# The share of Ru replaced by Co that gives AlRu (CsCl type) a chosen Debye temperature

For AlRu (CsCl type), the Debye temperature depends on share of Ru replaced by Co. The aim is a value of 555.65 K, within 8.00 K. The calculations are done with r2SCAN in the unnamed plane-wave code. The settings at which a calculation may be performed are restricted to 0, 25, 50, 75 and 100 %.

A first calculation at 75 % gives 661.74 K.

The value is above the target. The direction is not yet known. A second run at 25 % gives 558.28 K.

This result is within the tolerance. In total the search used two runs.